**Which thickness of a film with (11-20) faces gives Al2CS (R3m) the wanted minimum direct gap**

The question is at which thickness of a film with (11-20) faces the minimum direct gap of Al2CS (R3m) reaches 1.151 eV, within 0.050 eV. I answered it with PBE calculations in VASP. The set of possible settings is fixed: 3.5, 6.9, 10.4 and 13.8 Å.

The first run, at 10.4 Å, gives 0.959 eV.

The value is below the target. With a single point the direction is unknown, so I tried 6.9 Å next, which gives 1.161 eV. With this result inside the tolerance, the search is complete after two runs.